Which of these 9 crystals of space group C2/m that contain selenium has a mean nearest-neighbour distance of 2.9207 Å, within 0.0100 Å? Each candidate is calculated in turn, with PBE+D3(BJ) in VASP. Candidates and their known mean atomic mass:

```
candidate  mean atomic mass (u)
ZrSn2Se6                     89
Sb4Te5Se                    120
In4Te4SeS                   108
Hf2VSe6                      98
HgSe3N                       90
InSbTe2Se                   114
Bi2Te2Se                    150
NbPtSe4                     101
Sn2TeSe3                    100
```

Earlier results for crystals of space group C2/m that contain selenium show a trend. Those with a higher mean atomic mass mostly have a larger mean nearest-neighbour distance. This guides the choice. For Sn2TeSe3, the first candidate, the calculation gives 2.7694 Å. The value falls short. The choice moves to a higher mean atomic mass: In4Te4SeS, at 108 u. It gives 2.8791 Å. The last two results define a straight line. It meets the target near a mean atomic mass of 111 u. Closest left: InSbTe2Se, at 114 u, giving 2.9270 Å. This crystal matches the target 2.9207 Å. The search stops after three runs.